Among 8 crystals of space group P3m1, one with a bulk modulus of 61.9 GPa, within 6.0 GPa, is sought. Candidates are calculated one at a time with PBEsol in VASP 6.6.1.

Earlier calculations supply the mean nearest-neighbour distance of the candidates, which the table below collects.

| candidate | mean nearest-neighbour distance (Å) |
|---|---|
| AlIn5Sb3As3 | 2.662 |
| CdHg2Te3 | 2.817 |
| TiAlN2 | 1.922 |
| Al2InN3 | 1.922 |
| Si2SnC3 | 1.916 |
| In4AsP3 | 2.559 |
| Zn2Cd4Se3S3 | 2.482 |
| Hf2TaC2N | 2.235 |

For crystals of space group P3m1, earlier results show that a larger mean nearest-neighbour distance mostly goes with a lower bulk modulus, and this guides the choice.

1. Starting with Hf2TaC2N, the result is 288.1 GPa.
2. Since the result is too high, CdHg2Te3 is taken next, with its larger mean nearest-neighbour distance of 2.817 Å. It gives 41.9 GPa.
3. A linear estimate from the last two results places the target near a mean nearest-neighbour distance of 2.770 Å. The closest remaining candidate is AlIn5Sb3As3 (2.662 Å), which gives 49.6 GPa.
4. A straight line through the last two results puts the target at a mean nearest-neighbour distance of about 2.414 Å. Of the crystals left, Zn2Cd4Se3S3 comes nearest, at 2.482 Å, and gives 59.4 GPa.

This crystal is therefore the one sought, found after four runs.